**Matching a prescribed minimum optical phonon frequency within a set of crystals of space group Cm**

The question here is which of 8 crystals of space group Cm has a minimum optical phonon frequency of 59.1 cm⁻¹, within 2.0 cm⁻¹. The minimum optical phonon frequency is calculated for one candidate at a time with PET-OMAD-S in UPET 0.3.1.

For each candidate, the mean nearest-neighbour distance is already known from earlier calculations and is given in the following table.

| candidate | mean nearest-neighbour distance (Å) |
|---|---|
| YSc2AlN4 | 2.15 |
| Si7Ge3C4 | 2.00 |
| TaSi3Ge2C2 | 2.04 |
| Ag2HgSnSe3S | 2.52 |
| TiTa2Nb2C5 | 2.18 |
| Ge9Sn | 2.47 |
| Ge3SnS4 | 2.43 |
| Ga2In4As3P3 | 2.49 |

Within crystals of space group Cm, earlier results show that the minimum optical phonon frequency is mostly lower where the mean nearest-neighbour distance is larger. This tendency guides the selection.

For YSc2AlN4, the first candidate, the minimum optical phonon frequency comes out as 180.3 cm⁻¹.

To bring the value down, the next candidate is Ag2HgSnSe3S, whose mean nearest-neighbour distance is larger at 2.52 Å. The result is 23.1 cm⁻¹.

The last two results, joined by a straight line, point to a mean nearest-neighbour distance of about 2.44 Å. With 2.43 Å, Ge3SnS4 comes closest of the remaining candidates. Its result is 66.2 cm⁻¹.

According to a linear estimate from the last two results, the target lies at a mean nearest-neighbour distance of about 2.44 Å. Among those left, Ge9Sn is nearest (2.47 Å) and gives 49.8 cm⁻¹.

After four runs, the search ends without a match. Going by the results so far and the rule that guided the search, the wanted crystal should have a mean nearest-neighbour distance between 2.43 Å and 2.47 Å, yet none of the untried candidates falls in that range. The closest result was that of Ge3SnS4, with 66.2 cm⁻¹.